We want to find the biaxial strain in the (0001) plane at which WMoSe4 (P-6m2) has a mean nearest-neighbour distance of 2.522 Å, within 0.001 Å. To find it, we use calculations with r2SCAN+D3(BJ), carried out in VASP 6.6.1. Calculations are available only at the following settings: -1, 0, +1 and +2 %.

A first run at 0 % yields 2.528 Å. The value so far is too high. Since stretching a crystal usually moves its atoms apart, the next setting should lie on the side this indicates, so we try -1 %. It gives 2.522 Å. This meets the target. At -1 % the value is 2.522 Å, and the search took two runs.